I searched for the strain along [010] under uniaxial stress that gave TaW (Cmmm) a density of 18.01 g/cm³ within 0.01 g/cm³, calculating each setting with r2SCAN in VASP. The set of settings open to calculation was -4.5, -3, -1.5 and 0 %, and nothing else.

Starting at 0 %, I got 17.97 g/cm³.

With the result too low, I used the fact that stretching a crystal usually lowers its density to pick the side of the next step. -3 % gave 18.10 g/cm³.

A linear estimate from the previous two points gave about -0.9 %. I ran the nearest available setting, -1.5 %, which gave 18.04 g/cm³.

I stopped once it was clear that no setting would work. -1.5 % and 0 % are neighbours, and their results enclosed 18.01 g/cm³, but neither came within the tolerance. A straight line through the two results crosses the target at about -0.9 %. The closest actual result was 18.04 g/cm³, for -1.5 %.

All runs mentioned so far are collected below in the order they were carried out.

```
strain (%)  density (g/cm³)
0                     17.97
-3                    18.10
-1.5                  18.04
```